### Selection of a crystal by ionisation energy from single layers

The question is which of 11 single layers has an ionisation energy of 8.15 eV, within 0.09 eV. The ionisation energy is calculated with HSE06@PBE in GPAW, one candidate at a time. The underlying structures are those obtained from an earlier relaxation with r2SCAN+D3(BJ).

For each candidate, the band gap had already been calculated. These values are as follows.

```
candidate,band gap (eV)
YSbI6,3.47
ZrHf3Se3S5,1.60
WS2,2.37
MgZnI4,2.97
SbAsO4,5.13
Ga2In4TeSe5,1.83
AlTe,2.48
As2S3,3.18
TeSeO6,4.45
Nb2SeS3Br4,2.29
PtO2,3.28
```

For single layers, earlier calculations indicate that the ionisation energy is mostly higher where the band gap is larger. The search made use of this.

The initial candidate, Nb2SeS3Br4, has a calculated ionisation energy of 5.90 eV. The value being too low, the search turns to TeSeO6, which has a larger band gap (4.45 eV). Its calculated value is 10.51 eV. According to a linear estimate, the target corresponds to a band gap of about 3.34 eV. The candidate closest to this among those left is PtO2 (3.28 eV), with a result of 8.11 eV. Its result meets the target of 8.15 eV within the tolerance, which identifies it as the crystal sought.